The aim of this part of the work was to locate the share of Zn replaced by Hg for which the volume per atom of ZnS (zinc blende) equals 19.21 Å³ within a tolerance of 0.30 Å³. The calculations were carried out with PBEsol in VASP. Since runs are possible only at 0, 25, 50, 75 and 100 %, the answer is restricted to these values.

The search started from 75 %, which gives a value of 23.78 Å³. This value is too high, and since a single run does not show in which direction to proceed, a second calculation was performed at 50 %, giving 22.15 Å³.

A straight line through the last two results reaches the target at about 5 %. The nearest available setting is 0 %, which gives 19.23 Å³. The calculation at 0 % gives 19.23 Å³, which satisfies the target of 19.21 Å³. In total, three runs were needed.